Screening crystals of space group Pmn2_1 for a target volume per atom

The target was a volume per atom of 10.7 Å³, within 0.7 Å³. The candidates were 14 crystals of space group Pmn2_1. I calculated one at a time, with LDA in CP2K. Each candidate's mean atomic mass was already available:

| candidate | mean atomic mass (u) |
|---|---|
| SiGe7 | 67.1 |
| GeSn2C | 80.5 |
| FeSbAs | 84.2 |
| GaInSb2 | 107.0 |
| SiGeO4 | 27.5 |
| Ga2SbAs | 84.0 |
| GaAlAs2 | 61.6 |
| Ga2NCl | 47.2 |
| In2NCl | 69.8 |
| Cd2TeS | 96.1 |
| GaCuS2 | 49.3 |
| HgSO4 | 49.4 |
| CrCS | 32.0 |
| SiGe3 | 61.5 |

For crystals of space group Pmn2_1, earlier results show a clear trend. A higher mean atomic mass usually means a larger volume per atom. So I picked candidates with that in mind. I started with GaInSb2, which gave 30.7 Å³. The result was above the target. So I went to a lower mean atomic mass and chose CrCS (32.0 u). That gave 10.5 Å³. That matches 10.7 Å³ within the tolerance. This is the one. It took two runs.